### Selecting from crystals that contain lithium by band gap

The task: find which of 13 crystals that contain lithium reaches a band gap of 4.52 eV, within 0.20 eV, calculating one candidate at a time with PBE in VASP. Earlier calculations supply the following values of mean nearest-neighbour distance:

```
candidate,mean nearest-neighbour distance (Å)
LiGa2Rh (Heusler),2.63
Li4TaSbO6 (C2),2.07
LiAlTe2 (R3m),2.61
LiMg2Tl (Heusler),3.03
Li4H3BrO3 (P2_1/m),1.48
Li3TlTe3 (Pm-3m),3.01
LiLu2ZnIn2 (P-6m2),2.89
LiIn (Fd-3m),2.99
Li2VGaO4 (P2/m),2.05
LiSbTe2 (R3m),2.82
Li2P3 (C2/m),2.30
LiSbSe2 (Cm),2.66
CsRbLi4Br6 (C2/m),2.76
```

For crystals that contain lithium, earlier results link a larger mean nearest-neighbour distance to lower values of band gap in most cases, which guides the choice of candidate.

Calculated first, CsRbLi4Br6 gives 4.21 eV. The value is too low, so LiSbSe2 is tried next for its smaller mean nearest-neighbour distance of 2.66 Å. It gives 0.19 eV. The step to LiSbSe2 went away from the target despite the rule of thumb. Since the mean nearest-neighbour distance is not all that counts, the search goes on. To raise the result, the search moves to a smaller mean nearest-neighbour distance, choosing Li4H3BrO3 (1.48 Å). Its result is 4.56 eV. This crystal is the one looked for, found after three runs.